The formation energy of crystals of space group C2/m and the search for a target value

For 13 crystals of space group C2/m, a formation energy of -1.830 eV/atom is sought, within 0.100 eV/atom. One candidate at a time is calculated, using SevenNet-0 in SevenNet. The table below gives the known mean atomic mass of every candidate.

```
candidate,mean atomic mass (u)
AlBAs2,46.9
YTaO4,55.6
Ta2NbAl9,58.1
SrCa4O5,32.8
ZrHf5N6,89.0
ReW7,184.1
NaSc2AgO4,35.6
NaSc2AuO4,46.7
Hf2VWC4,80.0
Zr2Hf3N5,78.8
WP2,81.9
Hf2NbWC4,85.2
NaSc2CuO4,30.1
```

Earlier results are available for crystals of space group C2/m. They show that those with a higher mean atomic mass mostly have a higher formation energy, and the candidates are chosen accordingly.

For ReW7, taken first, a formation energy of -0.032 eV/atom is found.

The value is too high. The next candidate, ZrHf5N6, has a lower mean atomic mass (89.0 u). For it, -1.777 eV/atom is obtained.

This crystal meets the requirement. The search is finished after two runs.